# Crystals that contain lanthanum: picking one by its band gap

Out of 12 crystals that contain lanthanum, we look for one with a band gap of 2.53 eV, within 0.20 eV, and compute the band gap one candidate at a time with PBE in Quantum ESPRESSO 7.5. Before these calculations, we relax the crystal structures with a different method, PBEsol.

For each candidate, the mean atomic mass is already known. Here it is:

| candidate | structure | mean atomic mass (u) |
|---|---|---|
| LaAl2BiO6 | I-42m | 50 |
| LaSb | rock salt | 130 |
| LaSc2S4Br | P4/mmm | 55 |
| La2SnPbO6 | R-3 | 70 |
| LaLuSc2O6 | R3 | 50 |
| LaYTaNbO8 | P2 | 52 |
| LaNbO4 | P-4m2 | 49 |
| La2CuIrSb4 | P-4m2 | 128 |
| NaLaPb2O6 | P4/mmm | 67 |
| La3In | P6_3/mmc | 133 |
| LaPO4 | I4_1/amd | 39 |
| La2YAlO6 | Amm2 | 49 |

Among crystals that contain lanthanum, a higher mean atomic mass mostly goes with a smaller band gap, judging by earlier results. That guides our choice here.

We try LaSb first and find 0.00 eV. Since we're below the target, we try La2SnPbO6, with its lower mean atomic mass of 70 u. It gives 2.43 eV. Here we find it: this is the crystal we are after.